Calculations with r2SCAN-L in VASP 6.6.1 were used to find the strain along [111] under uniaxial stress that brought the density of Al2Ir (antifluorite) to 8.18 g/cm³, within 0.01 g/cm³. We could run the calculations at -2, -1, 0, +1 and +2 %, and at no other settings.

The first run, at 0 %, gave 8.13 g/cm³. So far the result was too low. It is known that stretching a crystal usually lowers its density. On that basis -2 % was chosen next. It gave 8.19 g/cm³. This result was close enough to the target of 8.18 g/cm³, within the tolerance, and the search was finished. Between the runs, interpolation gave about -1.67 % as the setting for exactly 8.18 g/cm³.